# Setting the ionisation energy of SnSb2Te4 (single layer) through the biaxial strain in its plane

To find the biaxial strain in its plane for which the ionisation energy of SnSb2Te4 (single layer) is 4.770 eV (within 0.020 eV), I ran a series of PBE calculations in GPAW 26.7.0. Only -1.2, 0, +1.2 and +2.4 % can be used as settings.

I started at 0 %, which gives 4.935 eV. The value is too high. Since one run alone does not indicate the direction, I tried -1.2 % next and obtained 4.779 eV. This is within the tolerance of the target, so I stopped the search here.